**Finding the biaxial strain in the (001) plane that gives WSi2 (I4/mmm) a chosen volume per atom**

In this part I wanted to find out at which biaxial strain in the (001) plane the volume per atom of WSi2 (I4/mmm) reaches 13.75 Å³, within 0.04 Å³. To answer this I ran calculations with MACE-MPA-0 in MACE 0.3.16. Runs were possible only at -2, -1, 0, +1 and +2 %, so I had to choose from these values.

I started at 0 % and got 13.51 Å³.

The value so far was too low. Since stretching a crystal usually gives it more volume, I moved to +1 %, which gave 13.72 Å³. That is close enough to the target of 13.75 Å³, and the search ended after two runs.